The question here is which biaxial strain in the (001) plane brings the density of YAlO3 (Imma) to 5.54 g/cm³, within 0.02 g/cm³. I ran PBEsol in Quantum ESPRESSO 7.5 to find it. The available runs cover -2, -1, 0, +1 and +2 % and nothing in between.

I start at 0 % and get 5.39 g/cm³. With the value too low, I used what is known from physics: stretching a crystal usually lowers its density. That pointed me to -2 %, and the run gave 5.55 g/cm³. That is within the tolerance, so I ended the search here after two runs. By interpolation between runs, the value would be exactly 5.54 g/cm³ at about -1.88 %.